For NiSi2 (fluorite), the question is which biaxial strain in the (110) plane brings the volume per atom to 12.89 Å³, within 0.01 Å³. This is answered by calculations with PET-OMAD-S in UPET 0.3.1. Runs are limited to -2.4, -1.6, -0.8 and 0 %, and no intermediate settings are available.

The first run, at 0 %, gives 13.08 Å³. Physically, stretching a crystal usually gives it more volume. As the value so far is too high, the next run was made with −0.8 %, which yields 12.98 Å³.

A straight line through the last two runs reaches the target at about −1.52 %. The nearest available setting is −1.6 %, which gives 12.90 Å³. This lies within the tolerance, and the search is complete after three runs in total.